Aim of these runs: find the biaxial strain in the (10-10) plane at which the minimum direct gap of InAlN2 (P3m1) comes to 0.97 eV within 0.01 eV. Method: PBE, program: CP2K. My calculations are restricted to -3.6, -2.4, -1.2 and 0 %, so the answer has to come from those runs.

First run at 0 %: 0.89 eV. Result of the first run too low, and that run used the extreme setting at its end of the range. So I can only move one way. -2.4 % gives 0.97 eV. The result matches the target of 0.97 eV closely enough, so I end the search.